**Searching among crystals that contain nitrogen for a target elastic constant C44**

Using PET-OMAD-S in UPET 0.3.1, we calculate the elastic constant C44 of 9 crystals that contain nitrogen one by one until a value of 127 GPa, within 7 GPa, is found.

As a starting point, the table below gives the formation energy of each candidate, taken from earlier calculations.

```
candidate  structure  formation energy (eV/atom)
HfTaN           P31m                     −1.2624
Y2Sc2AlN5        R3m                     −1.7465
SiGe5N8          I-4                     −0.3193
Y2Al2GaN5        R3m                     −1.1197
Sc2GaInN4       R-3m                     −1.0113
ZrTi4N5         R-3m                     −1.9383
TiMoN2         P-3m1                     −1.1646
CdCN2          I-42d                      0.0772
KN3           P4/mmm                     −0.2433
```

In crystals that contain nitrogen, as earlier results show, those with a higher formation energy mostly have a lower elastic constant C44. The search is directed accordingly. The search begins with Y2Al2GaN5. Its elastic constant C44 is 21 GPa. With the result below the target, we continue with Y2Sc2AlN5, whose formation energy is lower at −1.7465 eV/atom. It gives 124 GPa. No further crystals need to be examined, since this one meets the target within the tolerance.